Finding the pressure that gives FeCo (CsCl type) its target lattice parameter a

This memo tracks a search: for FeCo (CsCl type), what pressure brings the lattice parameter a to 2.8410 Å within 0.0010 Å? Each run uses PBE in CP2K. For this study, runs are limited to 0, 1.5, 3 and 4.5 GPa, with nothing in between.

The first run, at 0 GPa, gives 2.8488 Å. So far the result is too high. We know that pressure usually shortens the lattice parameters, so that points to 3 GPa as the next setting. It gives 2.8348 Å. A straight line through the last two runs reaches the target at about 1.7 GPa. The nearest available setting is 1.5 GPa, which gives 2.8416 Å. Good enough: it is inside the tolerance band around 2.8410 Å, so no further runs are needed.

To keep things easy to follow, all runs so far are collected below in the order they were done.

| pressure (GPa) | a (Å) |
|---|---|
| 0 | 2.8488 |
| 3 | 2.8348 |
| 1.5 | 2.8416 |